Problem: which of 11 crystals that contain zinc has a band gap of 3.380 eV, within 0.080 eV? We calculate the band gap one candidate at a time, with PW91 in Quantum ESPRESSO 7.5. The crystal structures were relaxed beforehand with PBE.

We already have the mean atomic mass for each crystal. It is shown in the table.

| candidate | structure | mean atomic mass (u) |
|---|---|---|
| ZnHgTeSe | P3m1 | 118 |
| ZnPbS2 | P3m1 | 84 |
| ZnS | P6_3mc | 49 |
| ZrZn4Si2GeN8 | P1 | 37 |
| ZnS | R3m | 49 |
| MgZnSi2N4 | Pc | 25 |
| Zn4CdSe5 | I-4m2 | 77 |
| ZnCl2 | rutile | 45 |
| CdZnS2 | P3m1 | 60 |
| MgZn4Se2S3 | R3m | 54 |
| Zn5TeSe2S2 | I-4m2 | 68 |

Among crystals that contain zinc, a higher mean atomic mass mostly goes with a smaller band gap. This is known from earlier results. It helps us choose the next candidate.

First we take MgZn4Se2S3. Its band gap is 1.399 eV. Too low. Next comes MgZnSi2N4, with a lower mean atomic mass of 25 u. It yields 3.388 eV. The value matches the target within the tolerance. This crystal is the one sought, found after two runs.